Which of 12 germanium vacancies has a defect formation energy of 7.721 eV, within 0.400 eV? Calculations in VASP 6.6.1 with PBE answer this, one candidate after another. For each candidate, earlier calculations provide the outward shift of the neighbours. The table collects these values.

```
candidate   crystal structure                                                                                defect  mean outward shift of neighbours (Å)
HfGeO4                 I4_1/a                                                          Ge vacancy, cell of 23 atoms                                   0.2
Si4Ge3Sn                   Pm  Ge vacancy (site 1 of 3), +0.75% biaxial strain in the (100) plane, cell of 31 atoms                                  -0.5
GeO2                 P4_32_12                                                          Ge vacancy, cell of 23 atoms                                  -0.3
Ge                   P6_3/mmc                                            Ge vacancy (site 1 of 2), cell of 31 atoms                                  -0.3
Pt4Si3Ge3               P-6m2                                            Ge vacancy (7-fold site), cell of 29 atoms                                  -0.1
GeSnO4                   Cmmm                                                          Ge vacancy, cell of 23 atoms                                   0.2
Si2GeSnC2                P3m1                                                          Ge vacancy, cell of 23 atoms                                  -0.4
Si3Ge3N8                   R3                                                          Ge vacancy, cell of 27 atoms                                   0.0
Ge3N4                    P31c                                            Ge vacancy (site 2 of 2), cell of 27 atoms                                   0.0
Si3Ge4Sn                  R3m                                            Ge vacancy (site 4 of 4), cell of 31 atoms                                  -0.3
Si3Ge5Sn2                 R3m                                            Ge vacancy (site 5 of 5), cell of 29 atoms                                  -0.5
Cs2TiGe3O9             P6_3/m                                                          Ge vacancy, cell of 29 atoms                                   0.3
```

We use a rule from earlier results for germanium vacancies. In these crystals, the defect formation energy mostly rises with the outward shift of the neighbours. So a larger outward shift of the neighbours points to a higher defect formation energy.

The first crystal tried is the Ge vacancy in GeSnO4. The result is 10.915 eV. This is above the target. A smaller outward shift of the neighbours should help. The Ge vacancy in Si3Ge3N8 has an outward shift of the neighbours of 0.0 Å, and its result is 7.849 eV. The result lies within the tolerance. So this is the crystal sought.